I want to find which of 14 cadmium-doped crystals has a maximum gap near the Fermi level of 1.621 eV, within 0.100 eV. I calculate the maximum gap near the Fermi level one candidate at a time with r2SCAN in the unnamed plane-wave code. From earlier calculations I already have the distance to the site's neighbours for every candidate, listed below.

```
candidate,crystal structure,defect,mean distance to neighbours (Å)
ZnMoO4,–,"Cd-doped, sheet, cell of 36 atoms",2.159
Cs2YAgF6,Fm-3m,"Cd-doped, cell of 40 atoms",2.481
MgZn3Te4,Pmm2,"Cd-doped, cell of 32 atoms",2.809
ScAlIn2N4,P2/m,"Cd-doped, −1% biaxial strain in the (001) plane, cell of 32 atoms",2.321
In2Ag2Se3S,C2,"Cd-doped, cell of 32 atoms",2.614
GaIn3AsP3,Cm,"Cd-doped, cell of 32 atoms",2.553
CaSc2O4,Cmcm,"Cd-doped, cell of 42 atoms",2.395
In2Si2O7,Fd-3m,"Cd-doped, cell of 44 atoms",2.118
KZn2BBr2O3,R32,"Cd-doped, cell of 63 atoms",2.167
Al2GaP3,P3m1,"Cd-doped, cell of 24 atoms",2.519
NbAu3Te4,P-43m,"Cd-doped, cell of 32 atoms",2.797
NaLi4F5,I4/mmm,"Cd-doped, cell of 50 atoms",2.367
SrAl4O7,C2/c,"Cd-doped, cell of 48 atoms",2.148
Zn3Al2Se6,R3,"Cd-doped, cell of 44 atoms",2.627
```

In earlier results for cadmium-doped crystals, the distance to the site's neighbours and the maximum gap near the Fermi level mostly move in opposite directions, with a larger distance to the site's neighbours usually meaning a smaller maximum gap near the Fermi level. This guides my choice.

The first run, on Cd-doped KZn2BBr2O3, gives 4.140 eV. Too high, so I move to a larger distance to the site's neighbours and pick Cd-doped GaIn3AsP3 (2.553 Å). The result is 0.787 eV. Going by a straight line through the last two results, the target lies near a distance to the site's neighbours of 2.457 Å. The closest remaining candidate is Cd-doped Cs2YAgF6, at 2.481 Å, which gives 2.626 eV. The last two results define a straight line that reaches the target at a distance to the site's neighbours of about 2.520 Å. Of the candidates not yet calculated, Cd-doped Al2GaP3 (2.519 Å) is closest, and its result is 1.587 eV. I stopped here, since this crystal fits the target of 1.621 eV.